For GeO2 (rutile), I need the biaxial strain in the (001) plane that brings the density to 5.802 g/cm³, within 0.020 g/cm³. The runs use PBE in VASP. Only -3, -1.5, 0, +1.5 and +3 % can be computed, so I stay with those.

The first run, at 0 %, gives 5.937 g/cm³. So far the result is too high. I know that stretching a crystal usually lowers its density. That points to +3 %, and there I got 5.688 g/cm³. From a straight line through the last two runs: about +1.6 %. Next run at +1.5 %, the closest I can use. Result: 5.812 g/cm³. This is close enough to 5.802 g/cm³. The search ends after three runs.